The aim here is to find the biaxial strain in the (010) plane that gives SiGeP2O (P2_1) a band gap of 1.86 eV within 0.01 eV. All calculations were done with LAK in VASP 6.6.1. Prior to these calculations, the crystal structures were relaxed with r2SCAN. Only 0, +0.5, +1 and +1.5 % can be used as settings.

At 0 %, the first calculation yields 1.77 eV. The value from the first run, taken at an end of the range, was too low. The settings left to try all lie on the same side of it. Of these, +1 % is next, with a result of 1.86 eV. This falls within the tolerance, which ends the search after two runs.